The task is to find, among 11 crystals of two elements, one with a shear modulus of 52 GPa within 2 GPa. Each candidate is calculated in turn with SevenNet-0 in SevenNet.

Given data: the volume per atom of every candidate, taken from earlier calculations.

```
candidate           volume per atom (Å³)
MoB2 (P6_3/mmc)                    9.248
MnCu3 (Cmmm)                      12.398
LiGa2 (P6/mmm)                    16.902
Hf2P (P-62m)                      18.032
LaAs (zinc blende)                39.019
Nb2Mn (P-3m1)                     16.192
CoPt (P4/mmm)                     13.581
BaSe (rock salt)                  36.829
Bi2O3 (P-3m1)                     15.687
Si7C (P-4m2)                      17.234
GaIr (CsCl type)                  14.397
```

Guide for the choice: in earlier results for crystals of two elements, the shear modulus is mostly lower where the volume per atom is larger. The search begins with CoPt, which gives 69 GPa. The result lies above the target, so Hf2P, whose volume per atom is larger at 18.032 Å³, is tried. It gives 52 GPa. This is the crystal that was looked for, so the search ends here.